# The longitudinal speed of sound as a search criterion across crystals that contain sulfur

The goal is a longitudinal speed of sound of 4.36 km/s, within 0.10 km/s. We test 17 crystals that contain sulfur one by one, using PET-OMAD-S in UPET. The volume per atom of the candidates, from earlier calculations, is listed below.

| candidate | structure | volume per atom (Å³) |
|---|---|---|
| TiSO | P2_13 | 12.9 |
| Y4P3S | Pm-3m | 21.6 |
| Cd3TeSeS | P3m1 | 28.9 |
| Ba2SeS | P4/mmm | 33.6 |
| Sn2TeS | R-3m | 27.1 |
| Mg3ZnS4 | P-43m | 21.7 |
| In2CdS4 | I-4 | 25.3 |
| MgWS4 | P2/c | 20.0 |
| Nb3Cu2TeS6 | Amm2 | 18.3 |
| Mg3CdTeS3 | P3m1 | 25.5 |
| CdAg2SnTe3S | Cc | 30.3 |
| Cd3HgS4 | P-4m2 | 24.9 |
| In2Au2Te3S | C2 | 29.6 |
| Ga2S3 | R-3c | 18.0 |
| ScAuTeS | Pmm2 | 22.0 |
| ScSbTe2S | Cm | 27.7 |
| Cd2Pb2TeSe2S | Pc | 25.9 |

For crystals that contain sulfur, volume per atom and longitudinal speed of sound mostly move in opposite directions in earlier results. A larger volume per atom therefore suggests a lower longitudinal speed of sound.

A first calculation, for Sn2TeS, gives 3.72 km/s. Since this is too low, a crystal with a smaller volume per atom is taken next: Cd3HgS4, with a volume per atom of 24.9 Å³, which gives 3.83 km/s. Linear estimate: a volume per atom of about 14.3 Å³. Nearest remaining candidate: TiSO, at 12.9 Å³. Result: 7.39 km/s. By a straight line through the last two points, the target lies near a volume per atom of 23.1 Å³. We take ScAuTeS, with 22.0 Å³, and obtain 3.40 km/s. A straight line gives about 19.8 Å³ for the volume per atom. Among the remaining crystals, MgWS4 (20.0 Å³) is nearest. The result is 4.41 km/s. This crystal matches the target of 4.36 km/s. No further candidates are needed.